Calculations with PET-OMat-S+D3(BJ) in UPET 0.3.1 were used to find at which share of Ni replaced by Mg the volume per atom of KNiF3 (cubic perovskite) came to 13.007 Å³, within 0.010 Å³. The calculations could be set up only at the following settings: 0, 25, 50, 75 and 100 %.

The first calculation was done at 50 % and gave 13.060 Å³. The value exceeded the target, and one run alone gave no direction. A run at 100 % followed and gave 12.950 Å³. A straight line through the last two runs reached the target at about 74 %. The nearest available setting was 75 %, which gave 13.004 Å³. This met the target within the tolerance. In all, three runs were made.